The target is a minimum optical phonon frequency of 188.9 cm⁻¹ for LiCl (rock salt), within 7.0 cm⁻¹. To find the biaxial strain in the (110) plane that gives it, runs with PBEsol in VASP were made. At present, runs can be set up at -3, -1.5, +1.5 and +3 % only.

At +3 %, the first run gives 141.1 cm⁻¹. A value that is too low, from a first run at an extreme setting, leaves settings on one side only. Next in line was -1.5 %, which gave 212.3 cm⁻¹. The results at -1.5 % and +3 % lie on either side of the target. The run at +1.5 % in between yields 175.4 cm⁻¹. Here no available setting meets the tolerance. The target of 188.9 cm⁻¹ falls between the results for the adjacent settings -1.5 % and +1.5 %. The closest result is 175.4 cm⁻¹, from +1.5 %. On a straight line between the two, the target would lie at about +0.4 %.

Below, the runs appear in the sequence in which they were carried out.

```
strain (%)  min. optical phonon at Γ (cm⁻¹)
3                                     141.1
-1.5                                  212.3
1.5                                   175.4
```